Matching a wanted density of states near the Fermi level within a set of films with (111) faces that contain nickel

We look for a density of states near the Fermi level of 1.28 states/eV per atom, within 0.04 states/eV per atom, among 12 films with (111) faces that contain nickel. Each candidate is calculated separately. The method is PBEsol, the program VASP 6.6.1.

The table shows the mean nearest-neighbour distance for each candidate. These values come from earlier calculations.

| candidate | crystal structure | film | mean nearest-neighbour distance (Å) |
|---|---|---|---|
| Ni3Bi2As4(111) | – | 10 Å, Bi at the surface | 2.509 |
| Fe2Ni3(111) | – | 10 Å, Fe at the surface | 2.448 |
| FeNi3(111) | Cu3Au type | 8.1 Å | 2.413 |
| Ni3Mo2Si4(111) | – | 9 Å, Mo at the surface | 2.312 |
| Ni3Sn(111) | Cu3Au type | 4.2 Å | 2.466 |
| Co2Ni3(111) | – | 10 Å, Co at the surface | 2.419 |
| Fe7Ni2(111) | – | 7 Å, Ni at the surface | 2.350 |
| Ni3Si(111) | Cu3Au type | 4.0 Å | 2.391 |
| Fe3Ni(111) | Cu3Au type | 10.0 Å | 2.456 |
| Ni3Pt(111) | Cu3Au type | 8.3 Å | 2.505 |
| Ni2Rh3(111) | – | 11 Å, Ni at the surface | 2.549 |
| NiSi2(111) | fluorite | 15.6 Å | 2.317 |

Earlier results for films with (111) faces that contain nickel show a pattern. Those with a larger mean nearest-neighbour distance mostly have a higher density of states near the Fermi level. We use this to choose the next candidate.

1. Our first choice is Ni3Mo2Si4(111). The calculated density of states near the Fermi level is 0.63 states/eV per atom.
2. The result is too low. A crystal with a larger mean nearest-neighbour distance should help. We choose Co2Ni3(111), at 2.419 Å, and get 1.28 states/eV per atom.

The result is close enough to 1.28 states/eV per atom, and the search stops here.